Here, 13 crystals that contain tantalum are candidates. One of them should have a shear modulus of 50 GPa, within 5 GPa. The candidates are calculated one by one with PET-OMat-S, using UPET. Earlier calculations give the following values of formation energy for the candidates.

<table>
<tr><th>candidate</th><th>structure</th><th>formation energy (eV/atom)</th></tr>
<tr><td>TaCr2CN2</td><td>P3m1</td><td>-0.4962</td></tr>
<tr><td>Ti3TaAl8</td><td>Imm2</td><td>-0.3925</td></tr>
<tr><td>TiTaSiGe</td><td>Cm</td><td>-0.3357</td></tr>
<tr><td>Ti2TaNbCo8</td><td>P3m1</td><td>-0.2525</td></tr>
<tr><td>Ta3Si5</td><td>Pmmm</td><td>-0.2099</td></tr>
<tr><td>TaRuCN</td><td>P3m1</td><td>-0.0864</td></tr>
<tr><td>HfTaNb2N4</td><td>P3m1</td><td>-1.2467</td></tr>
<tr><td>Ta2VC3</td><td>P-6</td><td>-0.0788</td></tr>
<tr><td>TaW2Mo</td><td>C2/c</td><td>-0.0786</td></tr>
<tr><td>Ta3MoSi4</td><td>Pm</td><td>-0.3933</td></tr>
<tr><td>Ta2CuRu</td><td>P4/mmm</td><td>-0.0626</td></tr>
<tr><td>Ta4Co7Ni</td><td>C2/m</td><td>-0.2277</td></tr>
<tr><td>Ta2VC3</td><td>C2/c</td><td>-0.5585</td></tr>
</table>

Earlier results for crystals that contain tantalum show that those with a higher formation energy mostly have a lower shear modulus. This is used to guide the choice.

A first calculation is made for TaCr2CN2. It gives 204 GPa.

Too high a value is found. Next comes Ta2CuRu, whose formation energy is higher, at -0.0626 eV/atom. The result is 32 GPa.

A linear estimate points to a formation energy of about -0.1080 eV/atom. Among the remaining crystals, TaRuCN is closest (-0.0864 eV/atom). For it, 48 GPa is found.

This is the crystal that was looked for, and the search ends.